The aim is to find which of 11 crystals that contain germanium has a formation energy of -0.49 eV/atom within 0.02 eV/atom. Calculations with PBE in GPAW 26.7.0 treat the candidates one after the other. The following table collects the volume per atom of each candidate as obtained in earlier calculations.

```
candidate,volume per atom (Å³)
LuCo2SiGe (I4mm),14.86
In6GeS (P-6m2),31.43
Ge5Sn (P3m1),25.96
W2MoSi3Ge3 (C2),14.50
Ir4Si3Ge (Pm),14.81
RuGe (P2_13),14.60
ZrTi3Si2Ge2 (Pmm2),16.42
HfTiGe2 (Pmma),17.67
CaYAgGe (C2/m),25.18
Si5Ge6Sn (Pm),23.24
Ge4TeS3 (Pm-3m),22.05
```

For crystals that contain germanium, a larger volume per atom mostly goes with a higher formation energy in earlier results. We use this trend to choose the next candidate.

Ge5Sn comes first, with a calculated formation energy of 0.03 eV/atom. The result lies above the target, which points to LuCo2SiGe with its smaller volume per atom of 14.86 Å³. It yields -0.67 eV/atom. A linear estimate from the last two results places the target near a volume per atom of 17.71 Å³. The nearest remaining candidate, HfTiGe2 with 17.67 Å³, yields -0.45 eV/atom. From a straight line through the two most recent results, the target corresponds to a volume per atom of about 17.16 Å³. The closest remaining crystal is ZrTi3Si2Ge2 (16.42 Å³), with a result of -0.49 eV/atom. The crystal thus meets the target of -0.49 eV/atom, and no further candidate is needed.